Exercise: at which strain along [010] under uniaxial stress does the band gap of BaSnP2O8 (C2/m) reach 3.767 eV, within 0.007 eV? Calculations with PBE in VASP answer this. The search is restricted to -4.5, -3, -1.5 and 0 %, since no other settings can be run.

Run 1, at 0 %, gives 3.670 eV. Result of the first run: too low, at the end of the range. Hence the search continues on the one remaining side, with -1.5 %, which gives 3.750 eV. Not far enough yet. The next run, further along at -3 %, gives 3.787 eV. The target 3.767 eV falls between the results for the adjacent settings -3 % and -1.5 %, and neither lies within the tolerance. The closest result is 3.750 eV, for -1.5 %. A linear estimate gives about -2.2 %.